Using GPAW at the HSE06@PBE level, we searched for the biaxial strain in the (010) plane giving SiGe5N8 (Pm) a band gap of 4.31 eV, within 0.02 eV. The geometries used here come from an earlier relaxation with PBEsol. Only -3, -2, -1 and 0 % can be used as settings for the runs.

The run at 0 % comes out at 4.03 eV. The opening run used the end setting and fell short. Only one side of the range is left to try, so the next run uses -2 %, giving 4.30 eV. Close enough to 4.31 eV, so the search is complete.